Using Quantum ESPRESSO with PBEsol, we search for the share of Ir replaced by Co at which the formation energy of IrSi (Pnma) equals −0.60 eV/atom, allowing 0.01 eV/atom. Runs can be performed at 0, 25, 50 and 100 %, but not at any intermediate setting.

At 25 %, the first result is −0.69 eV/atom. That is below the target. A second run, at 100 %, gives −0.60 eV/atom and shows the direction. This lies within the tolerance, which completes the search.